At which strain along [0001] under uniaxial stress does the band gap of Mg3Zn2O5 (R-3m) come to 2.72 eV, within 0.02 eV? This question is answered here with PBEsol calculations in VASP. Only the settings -3, -1.5, 0, +1.5 and +3 % were available for the runs.

The search begins at +3 %, where the result is 2.62 eV. A value below the target was obtained in the first run, which used a setting at one end of the range. The search is therefore continued on the one remaining side, with 0 %. The result is 2.82 eV. Drawing a straight line through the last two results, the target would be reached at about +1.5 %. The closest setting available is +1.5 %, and it gives 2.73 eV. Since this result lies within the tolerance, the search was complete after three runs.

All the runs discussed so far are summarised below in the sequence in which they were performed.

```
strain (%),band gap (eV)
3,2.62
0,2.82
1.5,2.73
```